## Pressure and the lattice parameter c of Si4SnC5 (P3m1)

The aim was to find the pressure at which the lattice parameter c of Si4SnC5 (P3m1) reached 13.08 Å, within 0.01 Å. Each run was a PBE calculation in VASP. No runs were possible at settings other than 0, 1.5, 3 and 6 GPa.

The first run, at 0 GPa, gave 13.14 Å. At this point the result was too high. It is known that pressure usually shortens the lattice parameters, so the search moved to 3 GPa. This gave 13.08 Å. This met the target within the tolerance. In all, two runs were made.